# The biaxial strain in the (0001) plane that gives GeSb4Te7 (P-3m1) a chosen in-plane stress

This entry records a search for the biaxial strain in the (0001) plane at which GeSb4Te7 (P-3m1) attains an in-plane stress of -0.7 GPa to within 0.1 GPa, using rev-vdW-DF2 in Quantum ESPRESSO. Calculations for this entry are available only at -2, -1, +1 and +2 %.

At +2 %, the starting point, the calculation yields 1.3 GPa. The value so far is too high, and since more stretching needs more tensile stress, the next setting to try is -1 %, which gives -0.7 GPa. The result lies within the allowed deviation from the target, so the search ends after two runs.